Setting the strain along [100] under uniaxial stress to obtain a given density for Al2Ga3As5 (I-4m2)

For Al2Ga3As5 (I-4m2), we search for the strain along [100] under uniaxial stress that gives a density of 4.595 g/cm³, within 0.006 g/cm³, using PET-MAD-S 1.6 as implemented in UPET. We compute this quantity only at -1.5, 0, +1.5 and +3 %.

A first calculation at 0 % gives 4.633 g/cm³.

Because stretching a crystal usually lowers its density and the present value is too high, we choose +1.5 % as the next setting. It gives 4.598 g/cm³. The result meets the tolerance, and no further runs are needed.